The goal was to identify which of 8 crystals that contain chlorine has an electronic permittivity of 4.8 to within 0.1. For this purpose, the electronic permittivity was calculated with PBE in VASP, one candidate after another. For each candidate, the band gap obtained in earlier calculations is given in the table below.

```
candidate      structure  band gap (eV)
Na4I3Cl            Pm-3m          3.789
NaCl         zinc blende          4.860
RbClO4             F-43m          5.198
Na2HCl              R-3m          3.973
RbCl           CsCl type          4.758
CaHClO            P6_3mc          5.277
Rb2TiCl6           Fm-3m          2.170
LiAg3Br2Cl2         P4mm          0.864
```

The choice of candidates was guided by earlier results for crystals that contain chlorine, in which a larger band gap mostly goes together with a lower electronic permittivity. The search started with CaHClO, whose electronic permittivity comes out as 2.9. This is below the target, so we turned to a crystal with a smaller band gap, namely Rb2TiCl6 (2.170 eV), which gives 3.1. The value falls short of the target, and we therefore selected LiAg3Br2Cl2, whose band gap of 0.864 eV is smaller. Its calculation gives 4.8. This crystal is therefore the one sought, and the search ended after three runs.